The task is to find the pressure that brings the mean nearest-neighbour distance of GaInHgSe4 (Aem2) to 2.4903 Å. A deviation of up to 0.0008 Å is accepted. We use PBEsol in VASP. The available settings are 0, 0.5, 1 and 2 GPa. No others can be used.

We start at 1 GPa. The result is 2.4858 Å. A value that is too low calls for a change of setting. Since pressure usually brings the atoms closer together, the change went toward 0 GPa. This gave 2.4940 Å.

A linear estimate from the last two runs points to about 0.45 GPa. We run the closest setting, 0.5 GPa, and get 2.4898 Å. The value falls within the tolerance. The search took three runs in all.